We look for the biaxial strain in the (0001) plane at which PrCd3 (R-3m) has a volume per atom of 25.82 Å³ (to within 0.05 Å³), using PBE in VASP 6.6.1. Runs can be performed at -1, 0, +1 and +2 %, but not at any intermediate setting.

The first calculation, at 0 %, yields 24.99 Å³. Given that stretching a crystal usually gives it more volume, we step from a result that is too low to +1 %. There we find 25.32 Å³. Fitting a straight line to the last two runs gives about +2.5 %. Running at +2 %, the nearest setting, yields 25.79 Å³. This matches the target of 25.82 Å³ within the tolerance, so the search ends.